**Pressure as a control on the mean nearest-neighbour distance of ZnBeS2 (P-4m2)**

This search targets a mean nearest-neighbour distance of 2.1819 Å, within 0.0020 Å, for ZnBeS2 (P-4m2). The variable is the pressure, and PET-OMat-S calculations in UPET 0.3.1 supply each value. Only the settings 0, 1.5, 3 and 6 GPa enter the calculations, so the answer must come from among them.

Starting at 0 GPa, we find 2.1942 Å.

The value so far is too high. Since pressure usually brings the atoms closer together, the search moves to 3 GPa, which gives 2.1681 Å.

The linear estimate from the last two runs points to about 1.4 GPa. We run the nearest available setting, 1.5 GPa, and obtain 2.1806 Å.

This meets the target of 2.1819 Å within the tolerance, so no further runs are needed.

The following table collects each run in turn, from first to last.

\begin{tabular}{lr}
\hline
pressure (GPa) & mean nearest-neighbour distance (Å) \\
\hline
0 & 2.1942 \\
3 & 2.1681 \\
1.5 & 2.1806 \\
\hline
\end{tabular}